## Setting the density of states near the Fermi level of RbNbF3 (cubic perovskite) through the choice of pressure

Find the pressure for which the density of states near the Fermi level of RbNbF3 (cubic perovskite) is 1.23 states/eV per atom, to within 0.01 states/eV per atom. The density of states near the Fermi level comes from PBEsol calculations in GPAW 26.7.0. All structures were first relaxed with PBE. The calculations here then started from them. The available settings are 0, 4, 8, 12 and 16 GPa. There are no runs at any other setting.

The first run is at 4 GPa and gives 1.13 states/eV per atom. Too low, and one run alone gives no direction. At 0 GPa the result is 1.23 states/eV per atom. That is close enough to 1.23 states/eV per atom, within the tolerance, so the search ends after two runs.